Thickness of a film with (10-10) faces as a means of setting the density of states near the Fermi level of AlCu (R-3m)

At which thickness of a film with (10-10) faces does the density of states near the Fermi level of AlCu (R-3m) attain 0.470 states/eV per atom, within a tolerance of 0.002 states/eV per atom? This question is addressed by PBEsol calculations in VASP 6.6.1. The available runs are restricted to settings of 4, 4.8, 5.6 and 6.4 Å.

A first calculation is made at 6.4 Å, giving 0.321 states/eV per atom. A result that is too low at the outermost setting leaves only one direction open. The subsequent run therefore used 5.6 Å, for which the value was 0.386 states/eV per atom.

The result approached the target without attaining it, and the next setting, 4 Å, lies further on. It returns 0.476 states/eV per atom. The results at 4 Å and 5.6 Å bracket the target. A run at the intermediate setting 4.8 Å gives 0.470 states/eV per atom. The value thus meets the target of 0.470 states/eV per atom within the stated tolerance, and the search ends here after four runs.